The task is set for CoPdPt2Si4 (Pm). At which biaxial strain in the (100) plane does its strain normal to the plane come to 1.8 %, within 0.2 %? Calculations with PBE in VASP are used to answer this. Runs are possible only at -2, -1, +1 and +2 %.

First, −1 % is tried. It gives 0.9 %. −2 % is chosen next. The reason is that the current value is too low and a crystal that is stretched in a plane usually gets thinner across it. The run at −2 % gives 1.9 %. The tolerance is met, so no further runs are needed.